# Tuning the mean nearest-neighbour distance of MnGeO3 (R-3) by biaxial strain in the (0001) plane

At which biaxial strain in the (0001) plane does the mean nearest-neighbour distance of MnGeO3 (R-3) reach 1.9059 Å, within 0.0010 Å? Calculations with rigid-ion Morse in LAMMPS 22 Jul 2025 answer this. Values are available at 0, +0.8, +1.6 and +2.4 %. Other settings have no entries.

We start at 0 %. This gives 1.8998 Å.
The value so far is too low. Since stretching a crystal usually moves its atoms apart, the next run uses +1.6 %. It gives 1.9128 Å.
The last two runs give a linear estimate of about +0.75 %. The next run is at +0.8 %, the nearest available setting. It gives 1.9062 Å.
This is within the tolerance. The search ends here.